Using LDA in VASP 6.6.1, I searched for the biaxial strain in the (0001) plane at which MgZnO2 (R-3m) has a mean nearest-neighbour distance of 2.0879 Å, with a tolerance of 0.0008 Å. For this part of the report, the only settings that could be modelled were -1.5, -1, -0.5 and 0 %.

The first run, at -0.5 %, gives 2.0824 Å.

It is known that stretching a crystal usually moves its atoms apart. As the result up to this point was too low, this pointed towards 0 %, which gave 2.0875 Å. This is close enough to 2.0879 Å to meet the tolerance, and so the search ended.